## Searching films that contain tellurium for a wanted ionisation energy

Goal: an ionisation energy of 4.17 eV, within 0.05 eV, among 14 films that contain tellurium. Method: PBE in Quantum ESPRESSO, applied to one candidate after another.

Previous calculations already give one property for each candidate. That property is the mean nearest-neighbour distance. The table shows it.

| candidate | crystal structure | film | mean nearest-neighbour distance (Å) |
|---|---|---|---|
| Pb5Te2Se3(100) | C2/m | 6.5 Å | 2.92 |
| Sn4PbTe5(110) | I4/mmm | 12.9 Å | 3.02 |
| Ba4In2Te2S5(100) | P4/mbm | 8.5 Å | 2.76 |
| SrTe(110) | rock salt | 11.9 Å | 3.29 |
| Na2Au2TeSe(010) | Amm2 | 9.3 Å | 2.68 |
| Pb2TeSe(11-20) | R-3m | 9.0 Å | 2.94 |
| KScTeS(11-20) | R3m | 4.1 Å | 2.73 |
| SnTe(001) | rock salt | 16.0 Å | 3.07 |
| Pb5TeS4(100) | C2/m | 12.4 Å | 2.82 |
| Cd5Te4S(11-20) | R3m | 6.9 Å | 2.73 |
| Zn4CdTe5(100) | I-4m2 | 4.4 Å | 2.62 |
| HgTe(110) | zinc blende | 11.8 Å | 2.84 |
| CuTe2Br(010) | P2_1/c | 12.0 Å | 2.51 |
| Cd2HgTe2Se(100) | I-4m2 | 6.9 Å | 2.74 |

The trend holds within films that contain tellurium. Earlier results link a larger mean nearest-neighbour distance to a lower ionisation energy in most cases. So the mean nearest-neighbour distance guides the choice.

First candidate: Na2Au2TeSe(010), with an ionisation energy of 5.18 eV.

Too high. The next choice is SnTe(001), whose mean nearest-neighbour distance is larger, at 3.07 Å. Its result is 4.17 eV.

This is the crystal we were looking for. Its result matches the target, 4.17 eV.